To identify which of 15 crystals that contain vanadium reaches a formation energy of -0.67 eV/atom, within 0.10 eV/atom, the candidates are calculated in turn with r2SCAN in VASP 6.6.1.

Values of the mean nearest-neighbour distance, obtained in earlier calculations, are given for each candidate in the following table.

| candidate | mean nearest-neighbour distance (Å) |
|---|---|
| VGaS2 (R-3m) | 2.4204 |
| TaVO5 (Cmcm) | 1.8101 |
| TaNbVN3 (P-6m2) | 2.1622 |
| V4GaSe8 (F-43m) | 2.4225 |
| TaNb4VN6 (Amm2) | 2.1698 |
| TiV3O8 (Immm) | 1.9152 |
| VCd2SbAs4 (Pmm2) | 2.5017 |
| VMo2Si5Ge (Cm) | 2.5650 |
| TiTaV2O8 (Pm) | 1.9181 |
| Hf2NbVO8 (Cmm2) | 2.0071 |
| VNi4Mo (Pmmm) | 2.4961 |
| V2Ge2SnC (I-4m2) | 2.2542 |
| ZrV3Rh12 (Im-3m) | 2.6528 |
| TaVW2 (Pmmm) | 2.7329 |
| ThV2H2 (P6/mmm) | 2.0594 |

It is known from earlier results for crystals that contain vanadium that the formation energy is mostly higher when the mean nearest-neighbour distance is larger. The search is directed accordingly. A formation energy of -0.49 eV/atom is obtained for the first candidate, ZrV3Rh12. This is too high, so a crystal with a smaller mean nearest-neighbour distance is taken next: VMo2Si5Ge, with 2.5650 Å. It gives -0.36 eV/atom. With VMo2Si5Ge, the search moves away from the target despite the rule of thumb, indicating that the mean nearest-neighbour distance is not all that counts. Further candidates are considered. Since the target has been exceeded, VCd2SbAs4 is chosen for its smaller mean nearest-neighbour distance of 2.5017 Å, and it gives -0.04 eV/atom. Contrary to the rule of thumb, VCd2SbAs4 gives a value further from the target, which shows that the mean nearest-neighbour distance is not the only factor. The search goes on. Since the target has been exceeded, VGaS2 is chosen for its smaller mean nearest-neighbour distance of 2.4204 Å, and it gives -0.72 eV/atom. This crystal is therefore the one sought, and the search is ended.